The question here is which of 14 crystals that contain vanadium has an elastic constant C11 of 297.8 GPa, within 10.0 GPa. We calculate the elastic constant C11 for one candidate at a time with MACE-MPA-0 in MACE. Here is the formation energy of each candidate, taken from earlier calculations.

| candidate | structure | formation energy (eV/atom) |
|---|---|---|
| Ta2NbVC4 | P4/mmm | -0.59 |
| V4GeSnC4 | P3m1 | 0.14 |
| Ta2NbVC3 | R3m | -0.58 |
| V7Co | I4/mmm | -0.07 |
| V2Ni6Si3Ge | P3m1 | -0.38 |
| Zr3HfV2N6 | P-3m1 | -1.19 |
| TiVN | P4/nmm | -1.21 |
| Nb2VCN2 | P-3m1 | -0.83 |
| VWN2 | P3m1 | -0.53 |
| VGa2 | P6_222 | -0.13 |
| VWC2 | P-4m2 | 0.15 |
| TaNb4VN6 | P-6 | -0.92 |
| V7Ir | I4/mmm | -0.25 |
| TaV2N3 | P-6m2 | -0.96 |

The choice is guided by a trend seen in earlier results for crystals that contain vanadium: the ones with a higher formation energy mostly have a lower elastic constant C11. Our first calculation is for VWC2. The result is 246.4 GPa. Since that falls short, we go for a lower formation energy. V7Co, with a formation energy of -0.07 eV/atom, gives 273.1 GPa. Drawing a straight line through the last two points, the target should be near a formation energy of -0.27 eV/atom. We take V7Ir (-0.25 eV/atom), the nearest one left, and get 295.1 GPa. The result falls inside the tolerance, so this crystal is the one we were after.